The aim is to find the biaxial strain in the (111) plane at which the mean nearest-neighbour distance of Mg3ZnTe4 (P-43m) equals 2.7280 Å to within 0.0010 Å. Calculations were performed with PBEsol in the unnamed plane-wave code. The computed settings are restricted to 0, +1.5, +3 and +4.5 %.

The first run, at +1.5 %, gives 2.7096 Å. The value obtained so far is too low, and stretching a crystal usually moves its atoms apart. The search therefore moved to +4.5 %, where the result is 2.7278 Å. This value lies within the tolerance of the target, and the search stops here.